The question was at which share of Se replaced by P the mean nearest-neighbour distance of LaSe (rock salt) reaches 3.003 Å, within 0.001 Å. It was answered by calculations with PBEsol in Quantum ESPRESSO. Calculations are restricted to the settings 0, 25, 50, 75 and 100 %, and no others can be run.

A first run was made at 100 % and gave 2.989 Å. Since the first run already used an extreme setting and its value came out too low, the search could only continue in one direction. The next run was made at 75 %, which gave 2.992 Å. The step brought the value closer, but not close enough, so 50 % was tried next, further in the same direction. It gave 2.994 Å. This moved toward the target but not far enough, and the next run was made further on, at 0 %. It gave 3.010 Å. A linear estimate from the last two runs puts the target at about 22 %, so the nearest setting available, 25 %, was used next. It gave 3.003 Å. With this result the target of 3.003 Å is reached within the tolerance, and the search was ended after five runs.